**The formation energy of Ni4Ir4Si5Ge3 (Pm) as a function of share of Ni replaced by Pd**

We searched for the share of Ni replaced by Pd that brought the formation energy of Ni4Ir4Si5Ge3 (Pm) to -0.570 eV/atom, to within 0.003 eV/atom, using PBEsol calculations in the unnamed code. Only a fixed set of settings was available for the simulations: 0, 25, 50, 75 and 100 %.

The search began at 25 %, which gave -0.559 eV/atom. That was too high, and a single run could not show which way to go, so a second run followed at 50 %. It gave -0.572 eV/atom. That settled it. The result lay within the tolerance, and two runs had been enough.